**Search over pressure for a chosen lattice parameter a in ZnPbTeSe (Fmmm)**

Runs with PBEsol in GPAW 26.7.0 are used to locate the pressure at which the lattice parameter a of ZnPbTeSe (Fmmm) equals 7.321 Å, within 0.010 Å. Runs can be set up at 0, 2, 4 and 6 GPa. Intermediate settings are not possible.

Run 1, at 0 GPa, gives 7.577 Å. The value is too high. Pressure usually shortens the lattice parameters, so the search moves to 4 GPa, which gives 7.293 Å. Since the target falls between the results at 0 GPa and 4 GPa, the next run is at 2 GPa. It gives 7.357 Å. Search ended without a match. The results for 2 GPa and 4 GPa, which are neighbouring settings, lie on either side of 7.321 Å, both outside tolerance. 4 GPa is closest at 7.293 Å. Interpolated setting for the target: about 3.1 GPa.